# Finding a crystal with a wanted band gap among crystals of space group P3m1 that contain selenium

Among 17 crystals of space group P3m1 that contain selenium, which reaches a band gap of 1.714 eV to within 0.100 eV? Calculations with GPAW 26.7.0 at the PBE0@PBE level, one crystal at a time, decide it. Prior to these runs, each structure was relaxed with r2SCAN. Candidates and their mean atomic mass, known beforehand:

| candidate | mean atomic mass (u) |
|---|---|
| GeSn2Te2Se | 107.37 |
| Zn3Cd3Te5Se | 104.20 |
| Li4Se3S | 37.09 |
| Cd3TeSe2 | 103.80 |
| Cd5Hg3SeS7 | 91.70 |
| Zn5Hg3SeS7 | 77.00 |
| Mg3Cd3Te5Se | 93.93 |
| Zn4Se3S | 66.31 |
| Mg3Se2S | 43.82 |
| Cd3Se2S | 87.87 |
| Sn2PbTe2Se | 129.80 |
| MgBeSe2 | 47.81 |
| MgCdSeS | 61.94 |
| MgZnTeSe | 74.06 |
| MgCdHgSe3 | 95.70 |
| Zn3Pb3Te5Se | 127.89 |
| Cd4Se3S | 89.83 |

Following earlier results for crystals of space group P3m1 that contain selenium, in which a higher mean atomic mass mostly came with a smaller band gap, the choice is made accordingly.

1. We start with Mg3Cd3Te5Se, which gives 2.120 eV.
2. Since the value is too high, we pick Zn3Cd3Te5Se with its higher mean atomic mass (104.20 u) and obtain 1.670 eV.

That matches 1.714 eV within tolerance, and this crystal is the one looked for, found after two runs.